Finding a crystal of the required Young's modulus among crystals of space group R3m that contain tin

Which of these 12 crystals of space group R3m that contain tin comes to a Young's modulus of 24.99 GPa within 5.00 GPa? Candidates are taken one at a time, with SevenNet-0 calculations in SevenNet. From earlier work, the mean nearest-neighbour distance of each candidate is as follows.

```
candidate  mean nearest-neighbour distance (Å)
GeSnPb6C6                               2.3297
Li3ZnSn                                 2.7451
Si3Sn                                   2.4123
GeSnCO                                  2.0963
Zr2SnPbO6                               2.1084
Si3SnC4                                 1.8260
VSn3TeS7                                2.5120
Ge2SnN4                                 2.0042
Ge9Sn                                   2.5094
Si4GeSn2                                2.4638
Si3GeSnC3                               1.9636
Si2Sn2Pb                                2.6435
```

As a guide: in earlier results for crystals of space group R3m that contain tin, a larger mean nearest-neighbour distance usually came with a lower Young's modulus. We begin with Si3Sn. Its Young's modulus is calculated as 68.24 GPa. Above target, hence a candidate with a larger mean nearest-neighbour distance: VSn3TeS7, with 2.5120 Å, giving 36.72 GPa. Too high. Moving to a larger mean nearest-neighbour distance, we try Si2Sn2Pb (2.6435 Å), which gives 32.41 GPa. As the result is above the target, the next candidate should have a larger mean nearest-neighbour distance. Li3ZnSn, at 2.7451 Å, comes out at 24.84 GPa. This crystal is the one sought, and the search ends.